This search looks among 13 crystals that contain nickel for a density of 9.7 g/cm³ within 0.3 g/cm³. Each candidate is calculated in turn with r2SCAN+rVV10 in the unnamed code.

The table gives the known mean atomic mass of every candidate.

```json
[
  {"candidate": "Al3NiCuRh", "structure": "Cmcm", "mean atomic mass (u)": 51.02},
  {"candidate": "GaNi3", "structure": "Cu3Au type", "mean atomic mass (u)": 61.45},
  {"candidate": "Ni6MoSi6", "structure": "P6/mmm", "mean atomic mass (u)": 47.43},
  {"candidate": "NiPdB", "structure": "P4/mbm", "mean atomic mass (u)": 58.64},
  {"candidate": "Co2Ni3Si10", "structure": "I4/mmm", "mean atomic mass (u)": 38.32},
  {"candidate": "NiO2", "structure": "P6_3mc", "mean atomic mass (u)": 30.23},
  {"candidate": "NiIrGe2", "structure": "Pmc2_1", "mean atomic mass (u)": 99.04},
  {"candidate": "Mg2NiO3", "structure": "Immm", "mean atomic mass (u)": 25.88},
  {"candidate": "Ni4W", "structure": "I4/m", "mean atomic mass (u)": 83.72},
  {"candidate": "ZrNiSi2Ge2", "structure": "C2", "mean atomic mass (u)": 58.56},
  {"candidate": "Ni2PdRuSi2Ge2", "structure": "Pm", "mean atomic mass (u)": 65.79},
  {"candidate": "Ni6Cu2PdSn3", "structure": "P-3m1", "mean atomic mass (u)": 78.48},
  {"candidate": "MgNiO3", "structure": "R-3", "mean atomic mass (u)": 26.20}
]
```

Among crystals that contain nickel, a higher mean atomic mass has mostly gone with a higher density in earlier results, and the choice here follows this.

1. The first candidate is Co2Ni3Si10, with a density of 5.0 g/cm³.
2. Too low. Next is Ni6Cu2PdSn3, whose mean atomic mass of 78.48 u is higher, with a result of 10.0 g/cm³.

The search is complete after two runs, since this crystal meets the target.